The task is to find, among 12 crystals of space group C2/m, a crystal with a minimum direct gap of 0.45 eV, give or take 0.10 eV. We compute the candidates one by one with LDA in GPAW. The structures were relaxed beforehand with r2SCAN.

Known values of the mean atomic mass for the candidates:

| candidate | mean atomic mass (u) |
|---|---|
| Al2Sn2O7 | 36.7 |
| Na3In2CoO6 | 37.8 |
| NaSbS2 | 52.2 |
| Li2ScBiS4 | 49.5 |
| Y2InCu3O6 | 48.3 |
| Li2ScAsS4 | 32.7 |
| TiO2 | 26.6 |
| Si3Sn2 | 64.3 |
| Li2ScSbS4 | 38.6 |
| HfSi3S8 | 43.3 |
| HfSi3O8 | 32.6 |
| TaCd2N3 | 74.6 |

In crystals of space group C2/m, a smaller minimum direct gap mostly goes with a higher mean atomic mass, according to earlier results. This guides the search.

For Li2ScAsS4, the first candidate, the minimum direct gap is 1.78 eV.

This is too high, so we pick a crystal with a higher mean atomic mass: NaSbS2, at 52.2 u. It gives 0.35 eV.

The result meets the target of 0.45 eV, so this is our crystal.